Screening crystals that contain gallium by minimum optical phonon frequency

I look among 11 crystals that contain gallium for one with a minimum optical phonon frequency of 35.9 cm⁻¹ within 2.0 cm⁻¹, calculating each candidate in turn with PET-OMat-S+D3(BJ) in UPET. The bulk modulus of each candidate is known from earlier calculations and is listed below.

```
candidate,bulk modulus (GPa)
GaIn5As6 (Cm),55.94
Al2GaSbP2 (I-4m2),70.93
Ga2Sb2Te3S3 (Cm),25.23
Ga8Te2Se3S3 (P3m1),30.29
AlGa4InN6 (R3),168.53
AlGa5As2P4 (Cm),77.07
Ga4Sb2AsP (I-42m),59.64
Al3Ga5Sb6As2 (Pm),54.46
Ga5InSb3As3 (P3m1),54.80
Ga5InSe6 (Cm),30.36
Ga4In3As7 (R3m),59.48
```

Earlier results for crystals that contain gallium show that those with a higher bulk modulus mostly have a higher minimum optical phonon frequency. I used this to choose among the candidates.

For Al2GaSbP2, the first candidate, I get 69.8 cm⁻¹.

That is too high, so I take a crystal with a lower bulk modulus next: Ga8Te2Se3S3, with 30.29 GPa. It gives 13.6 cm⁻¹.

From a straight line through the last two points, the target should lie at a bulk modulus of about 46.42 GPa. Among the remaining crystals, Al3Ga5Sb6As2 at 54.46 GPa is closest. It gives 34.6 cm⁻¹.

This crystal meets the target of 35.9 cm⁻¹, which ends the search.